# Which share of P replaced by Sb gives Al2AsP (P3m1) the wanted lattice parameter a

Calculations with PBEsol in VASP determine at which share of P replaced by Sb the lattice parameter a of Al2AsP (P3m1) reaches 4.179 Å, to within 0.010 Å. No setting other than 0, 33.3, 66.7 and 100 % can be run.

The search starts at 66.7 %, which gives 4.093 Å.

This is too low, and a single run does not show which way to go. A second run at 100 % gives 4.176 Å. That result meets the target of 4.179 Å within the tolerance. The search stops after two runs.